Target for this search: a density of 5.41 g/cm³, within 0.10 g/cm³, among 11 crystals that contain silicon. The candidates are calculated one by one with r2SCAN in the unnamed plane-wave code. The following table gives the known mean atomic mass of each candidate.

```
candidate	structure	mean atomic mass (u)
SiO2	P3_221	20.03
TiNbSi4	F222	42.19
SiGe2SnO8	C2/m	35.00
ZrNiRuSi2	I-4m2	61.43
Ti3Co3SiGe2	P-6	54.86
Si3Ge4Pb	R3m	72.75
TaSi2	I4/mmm	79.04
SnSiO3	P2/c	38.96
FeNiRu2Si8	R3m	45.11
Si2Sn	Imma	58.29
V2SiC	P4/mmm	35.49
```

Previous results for crystals that contain silicon point to a common tendency, namely that a higher mean atomic mass mostly accompanies a higher density. This informs the choice.

Starting with ZrNiRuSi2, the result was 7.06 g/cm³. As the value is too high, the search moved to a lower mean atomic mass, choosing FeNiRu2Si8 (45.11 u). The calculation gave 5.43 g/cm³. The result matches the target of 5.41 g/cm³, so this is the crystal that was looked for. The search took two runs.